**Finding the pressure at which ZrSnS4 (P2/m) reaches a wanted change in volume per atom**

Using GPAW 26.7.0 with PBE+D3(BJ), we search for the pressure at which the change in volume per atom of ZrSnS4 (P2/m) equals -3.84 %, allowing 0.20 %. Runs can be performed at 0.5, 1, 1.5 and 2 GPa, but not at any intermediate setting.

The first calculation, at 0.5 GPa, yields -1.46 %. The first run used an end setting of the range and gave a value that is too high, so only settings on one side remain. We therefore continue with 1.5 GPa, which gives -3.85 %. This is within the tolerance, so the search ends here after two runs.